### Finding a target density in crystals of three elements

Which of 13 crystals of three elements has a density of 6.5 g/cm³, within 0.3 g/cm³? We calculate the density one candidate at a time with PET-OMat-S in UPET 0.3.1. Each candidate's mean atomic mass is given here:

| candidate | mean atomic mass (u) |
|---|---|
| TiGeSb (P4/nmm) | 80.75 |
| Si14SnPb (P-42m) | 44.94 |
| HfVSi4 (Amm2) | 56.96 |
| TaNb3N4 (Pmm2) | 64.46 |
| Sc2AgS4 (I4/mmm) | 46.57 |
| ScHfCo2 (Heusler) | 85.33 |
| Li2FeO4 (Cmcm) | 19.10 |
| IrRuSi2 (P4/mmm) | 87.36 |
| Al2Cu3Ir3 (R-3m) | 102.66 |
| Mo3AsP2 (P-62c) | 70.79 |
| RbCdF3 (cubic perovskite) | 50.97 |
| BaMnO3 (P6_3/mmc) | 48.05 |
| Ti2CrSi6 (C222) | 35.14 |

Among crystals of three elements, mean atomic mass and density mostly rise together: a higher mean atomic mass tends to mean a higher density. This guides our choice.

We start with RbCdF3, which gives 4.6 g/cm³. This is too low, so we pick a crystal with a higher mean atomic mass: TaNb3N4, at 64.46 u. It gives 9.7 g/cm³. A line through the last two points suggests a mean atomic mass of roughly 56.00 u. Among those left, HfVSi4 is closest at 56.96 u and gives 6.4 g/cm³. This crystal is the one we were looking for.